The task is to find one of 13 point defects in crystals that contain niobium whose defect formation energy is 2.3 eV, within 0.3 eV. The defect formation energy is obtained from calculations with PBEsol in VASP, made for a single candidate at a time.

Previous calculations have already established the maximum shift of a host atom of the candidates, and these values are listed here.

| candidate | crystal structure | defect | max. shift of a host atom (Å) |
|---|---|---|---|
| Nb2CN | Pmmn | N vacancy, cell of 31 atoms | 0.1 |
| LiNbO3 | R-3 | Nb-on-Li antisite, cell of 40 atoms | 0.2 |
| TaNb3O8 | Cmmm | O vacancy (site 2 of 3), cell of 23 atoms | 0.3 |
| MgTaNbO6 | P4_2nm | Ta-on-Nb antisite, cell of 36 atoms | 0.0 |
| NbSeS | – | Se-on-Nb antisite, sheet, cell of 36 atoms | 0.3 |
| NbCoSn | I-4m2 | Co vacancy, −1.5% biaxial strain in the (001) plane, cell of 23 atoms | 0.1 |
| Ta2Nb3WC3N3 | P31m | Ta vacancy, cell of 35 atoms | 0.1 |
| NaLiNb2O6 | R3 | Li vacancy, cell of 39 atoms | 0.2 |
| TaNbV2O8 | Cmm2 | O vacancy (site 1 of 4), cell of 23 atoms | 0.2 |
| LaYNb2O8 | C2 | O vacancy (site 4 of 4), cell of 23 atoms | 0.3 |
| NbPbO3 | cubic perovskite | Pb vacancy, cell of 39 atoms | 0.1 |
| Sr2NbRuO6 | I4/m | Sr vacancy, cell of 29 atoms | 0.3 |
| NbIr2WO8 | Cmmm | W-on-Ir antisite, cell of 24 atoms | 0.2 |

In earlier results for point defects in crystals that contain niobium, the maximum shift of a host atom and the defect formation energy have mostly risen together, so that a larger maximum shift of a host atom points to a higher defect formation energy. This serves as a guide for the search.

1. The first candidate is the Se-on-Nb antisite in NbSeS, whose defect formation energy comes out as 3.9 eV.
2. Since the result exceeds the target, we turn to a smaller maximum shift of a host atom and take the Nb-on-Li antisite in LiNbO3, with 0.2 Å, which gives 2.5 eV.

This meets the target 2.3 eV within the tolerance, and the search among the crystals concludes after two runs.